Finding a crystal with a set defect formation energy among point defects in crystals that contain carbon

One of 9 point defects in crystals that contain carbon is wanted whose defect formation energy is −1.2 eV within 0.2 eV. The defect formation energy comes from PET-OMat-S runs in UPET 0.3.1, one crystal per run. The candidates and their outward shifts of the neighbours, as obtained in earlier calculations:

| candidate | crystal structure | defect | mean outward shift of neighbours (Å) |
|---|---|---|---|
| AlInTeC | R3m | Te vacancy, cell of 27 atoms | −0.17 |
| Hf2Ti4C3N3 | Cm | Ti-on-Hf antisite (next to 4 C and 2 N), cell of 24 atoms | −0.04 |
| V3CN2 | P-3m1 | V vacancy (next to 6 N), cell of 23 atoms | 0.03 |
| TaNb3C4 | P-6m2 | Ta-on-Nb antisite (site 2 of 2), cell of 32 atoms | −0.02 |
| Zr2Ta5C7 | C2/m | Zr vacancy, cell of 27 atoms | 0.01 |
| Si5SnC6 | P3m1 | Si-on-C antisite (site 5 of 6), cell of 36 atoms | 0.25 |
| TiNbCN | P4/mmm | Ti-on-Nb antisite, cell of 32 atoms | −0.03 |
| Ta2NbC3 | I4/mmm | Nb-on-Ta antisite, cell of 30 atoms | 0.02 |
| Ti3CN2 | C2/m | Ti vacancy (site 2 of 4), cell of 35 atoms | 0.06 |

The outward shift of the neighbours serves as a guide here, since earlier results for point defects in crystals that contain carbon show that a larger outward shift of the neighbours mostly comes with a higher defect formation energy.

1. The calculation for the Si-on-C antisite in Si5SnC6, the first candidate, yields 2.2 eV.
2. The value exceeds the target, so the next candidate has a smaller outward shift of the neighbours. The V vacancy in V3CN2, at 0.03 Å, gives 1.5 eV.
3. The result is above the target. We move to a smaller outward shift of the neighbours and take the Ti-on-Hf antisite in Hf2Ti4C3N3 (−0.04 Å), which gives 0.2 eV.
4. From the last two results, a linear estimate puts the target near an outward shift of the neighbours of −0.12 Å. The next candidate is therefore the Te vacancy in AlInTeC, with −0.17 Å. It gives −1.1 eV.

The crystal fits the target −1.2 eV. The search is finished.